### Finding a target band gap among crystals that contain gallium

The target is a band gap of 1.856 eV, with a tolerance of 0.200 eV. The candidates are 15 crystals that contain gallium. The band gap comes from r2SCAN calculations in VASP, one crystal at a time. Before these calculations, each structure had been relaxed with LDA.

The mean atomic mass is available for all candidates before the search. The list follows.

\begin{tabular}{lrr}
\hline
candidate & structure & mean atomic mass (u) \\
\hline
Al2GaInP4 & Pm & 45.3 \\
RbGaF4 & I-4m2 & 38.5 \\
GaInCd3GeO8 & Cm & 51.6 \\
GaIn7As8 & Pm & 92.1 \\
GaIn2P3 & Cc & 65.4 \\
Al2Ga3BSb5As & Cm & 79.8 \\
Sc5GaN6 & P-3m1 & 31.5 \\
GaAlP2 & P-4m2 & 39.7 \\
Ga2InAs3 & Imm2 & 79.8 \\
GaIn2AsP2 & Imm2 & 72.7 \\
AlGaP2O8 & C2 & 23.9 \\
Al3Ga3Au2Ir2 & Pm & 106.8 \\
Ga4InN5 & R3m & 46.4 \\
Ga3AsP2 & P3m1 & 57.7 \\
Ga5AsP4 & R3m & 54.7 \\
\hline
\end{tabular}

Among crystals that contain gallium, those with a higher mean atomic mass mostly have a smaller band gap. The search uses this as a guide. The first candidate is Al2GaInP4. Its band gap comes out at 1.628 eV. Too low. GaAlP2 is chosen next for its lower mean atomic mass of 39.7 u. The result is 1.812 eV. This crystal is the match. The search took two runs.